For Cd6TeSe2S3 (P4/mmm), the pressure giving a density of 6.5 g/cm³ (within 0.1 g/cm³) is determined by PBE calculations in VASP 6.6.1. Calculations are available only at 0, 2, 4, 6 and 8 GPa.

A first run at 4 GPa gives 6.7 g/cm³. The current value is too high, and pressure raises the density. The search therefore moves to 2 GPa, which yields 6.5 g/cm³. The result is within tolerance, which ends the search after two runs.